**Setting the volume per atom of ZrCo2Si2 (I4/mmm) by adjusting the biaxial strain in the (001) plane**

I want the biaxial strain in the (001) plane at which ZrCo2Si2 (I4/mmm) has a volume per atom of 13.41 Å³, to within 0.05 Å³. To find it, I run PBEsol calculations in the unnamed code. Only the following settings can be computed: -3, -1.5, 0, +1.5 and +3 %.

A first run at 0 % yields 13.14 Å³. So far the value is too low. From physics, stretching a crystal usually gives it more volume. I therefore continue with +3 %, and the result is 13.60 Å³. I draw a straight line through the last two results. It meets the target near +1.8 %, so I run at +1.5 %, the closest setting, and get 13.38 Å³. This satisfies the tolerance, so no further run is needed.